We look for the biaxial strain in the (0001) plane that gives BaCu4As2 (R-3m) a density of states near the Fermi level of 0.281 states/eV per atom, within 0.004 states/eV per atom, using PBEsol calculations in VASP. The settings that can be run are -1.6, -0.8, 0, +0.8 and +1.6 %, and nothing in between.

The search begins at -1.6 %, which gives 0.327 states/eV per atom. Since the starting setting was an extreme one and its result came out too high, the search can only move in one direction. Trying 0 % gives 0.281 states/eV per atom. With this, the result is within the tolerance and we stop after two runs.